Question: at which pressure does the lattice parameter a of Zr2Si3Sn2C3 (P3m1) reach 3.1187 Å, within 0.0030 Å? The answer is obtained from PBEsol calculations in GPAW 26.7.0. Calculations are available only at 0, 2, 4 and 6 GPa.

An initial calculation at 0 GPa gives 3.1735 Å. It is known that pressure usually shortens the lattice parameters. As the value so far is too high, the search continued with 4 GPa. The result was 3.1364 Å.

The straight line through the previous two results meets the target at roughly 5.9 GPa, so the next run is at 6 GPa, the closest setting available. It gives 3.1195 Å. The deviation from the target 3.1187 Å is within the tolerance, so the search stops here.